This search finds the biaxial strain in the (100) plane for which Ba2SrTi3O9 (P4mm) reaches a density of 5.42 g/cm³, with a tolerance of 0.02 g/cm³. Runs use MACE-MPA-0 in MACE. Runs are possible only at -1.5, 0, +1.5 and +3 %.

A first calculation at −1.5 % yields 5.62 g/cm³. Stretching a crystal usually lowers its density. As the value is too high, 0 % is the next setting to try. It gives 5.51 g/cm³. The last two runs, joined by a straight line, meet the target at roughly +1.2 %. The next run is at +1.5 %: 5.41 g/cm³. With this result inside the tolerance, the search ends. It took three runs.